The in-plane stress of ZnCu6Bi (Pmm2) should come to −0.78 GPa (tolerance 0.02 GPa). The biaxial strain in the (010) plane is varied, and each setting is calculated with r2SCAN in VASP. We can set up runs at -2, -1, +1 and +2 % and at no other setting.

At +2 % the result is 1.87 GPa. So far the value is too high. Known from physics: more stretching needs more tensile stress. Next run uses −1 % and gives −0.73 GPa. Continuing past the last setting, −2 % is tried and yields −0.79 GPa. Target reached, and the search ends after three runs.